### Required pressure for a given volume per atom of Sn3Se2S (P-3m1)

Goal: find the pressure that brings the volume per atom of Sn3Se2S (P-3m1) to 25.7 Å³ within 0.1 Å³, using vdW-DF-C09 calculations in SIESTA 5.4.2. My runs are limited to 0, 1.5, 3 and 4.5 GPa.

The first run, at 0 GPa, gives 26.4 Å³.

It is known that pressure lowers the volume per atom. The value I have is too high, so I stepped to 1.5 GPa on the appropriate side and obtained 25.7 Å³. That meets the target within tolerance. I ended the search after two runs.